# Adjusting share of Y replaced by Hf to reach a chosen shear modulus in YB2 (P6/mmm)

Goal for YB2 (P6/mmm): find the share of Y replaced by Hf that gives a shear modulus of 190 GPa, to within 5 GPa. Runs are done in the unnamed plane-wave code at the PBEsol level. We can set up runs at 0, 33.3, 66.7 and 100 % and at no other setting.

First run at 66.7 %: 225 GPa. With the value above target, the next run goes to 100 % to see the trend. It gives 251 GPa.

On a linear estimate the target lies at about 22 %. The closest setting that can be run is 33.3 %: 191 GPa. This meets the target of 190 GPa. Search ends.